The biaxial strain in the (001) plane is sought at which the density of Fe8Co7Ni (P4/mmm) comes to 8.013 g/cm³, within 0.010 g/cm³. The density is calculated with MACE-MPA-0 in MACE 0.3.16. The admissible settings are -1, 0, +1 and +2 %, and no others.

First result, at +1 %, is 8.089 g/cm³. It is known that stretching a crystal usually lowers its density. With the value too high, the search moves to +2 %, which gives 8.017 g/cm³. The target is 8.013 g/cm³, and this result is within the tolerance. Total: two runs.